Question: at which biaxial strain in the (0001) plane does the minimum direct gap of WMoTe2Se2 (P3m1) reach 1.23 eV, within 0.02 eV? Calculations with MS2 in GPAW are used to answer it. The structures used here come from a prior relaxation with rev-vdW-DF2. For this search, runs are limited to -2, -1, 0, +1 and +2 %.

Starting point: 0 %, with a result of 1.12 eV. Below target. To find the direction, the next run is made at -1 %, which gives 1.22 eV. This meets the target of 1.23 eV within the tolerance, and the search is complete after two runs.